Which of 9 crystals that contain yttrium has a shear modulus of 31.8 GPa, within 4.0 GPa? The shear modulus is calculated with r2SCAN in the unnamed plane-wave code, one candidate at a time.

The table below lists the volume per atom for each candidate, taken from earlier calculations.

| candidate | volume per atom (Å³) |
|---|---|
| Y3CdN (Pm-3m) | 22.440 |
| LaYNb2O8 (C2) | 13.121 |
| Y2InCu (P4/mmm) | 24.126 |
| YCuO2 (R-3m) | 15.311 |
| YAlO3 (Imma) | 10.117 |
| YCd4SbO4 (P4/mmm) | 17.879 |
| YSc3InN5 (I4mm) | 12.368 |
| YGaO3 (R32) | 12.031 |
| Lu5Y2GaN8 (P4/mmm) | 13.286 |

Earlier results for crystals that contain yttrium show that those with a larger volume per atom mostly have a lower shear modulus. This guides the choice of candidates.

1. First, Lu5Y2GaN8 is calculated, giving 136.7 GPa.
2. The result exceeds the target, so the search turns to a larger volume per atom. With Y3CdN, whose volume per atom is 22.440 Å³, the value is 64.9 GPa.
3. Since the result is too high, Y2InCu is chosen next for its larger volume per atom of 24.126 Å³. The result is 34.9 GPa.

This lies within the tolerance of the target, and the crystal is the one looked for. The search ends after three runs.